Which of these 11 films with (110) faces has an ionisation energy of 6.048 eV, to within 0.200 eV? We find out by calculating candidates one after another with r2SCAN in VASP.

For each candidate, the band gap from earlier calculations is listed below.

| candidate | crystal structure | film | band gap (eV) |
|---|---|---|---|
| ZnSe(110) | zinc blende | 8.0 Å | 2.4 |
| SiO2(110) | C222_1 | 4.3 Å | 6.4 |
| CuInS2(110) | I-42d | 5.8 Å | 1.2 |
| Mg2Si(110) | antifluorite | 4.5 Å | 0.8 |
| K2O(110) | antifluorite | 11.2 Å | 1.4 |
| HfSiO4(110) | I4_1/amd | 4.6 Å | 4.6 |
| HfO2(110) | I4_1/amd | 7.0 Å | 4.0 |
| YAsO4(110) | I4_1/amd | 10.0 Å | 4.3 |
| AlInP2(110) | I-42d | 8.0 Å | 1.8 |
| NbVO4(110) | I4_1md | 7.0 Å | 0.5 |
| HfSnO4(110) | I4_1md | 4.8 Å | 2.9 |

Among films with (110) faces, those with a larger band gap mostly have a higher ionisation energy as well, judging by earlier results. That shapes which candidate we try.

The first candidate is K2O(110), and its ionisation energy comes out at 2.519 eV. We fell short, so the next pick has a larger band gap. That is HfSiO4(110), with 4.6 eV, giving 8.184 eV. Linear estimate from the last two results: a band gap of about 3.4 eV. Among the candidates left, HfSnO4(110) is closest (2.9 eV) and gives 8.088 eV. Above target, so on to AlInP2(110), where the band gap is smaller (1.8 eV). It gives 5.792 eV. A linear estimate from the last two points lands at about 1.9 eV for band gap. The closest remaining candidate is ZnSe(110) (2.4 eV), which gives 5.987 eV. The search ends here after five runs: ZnSe(110) gives 5.987 eV, within tolerance of the target of 6.048 eV.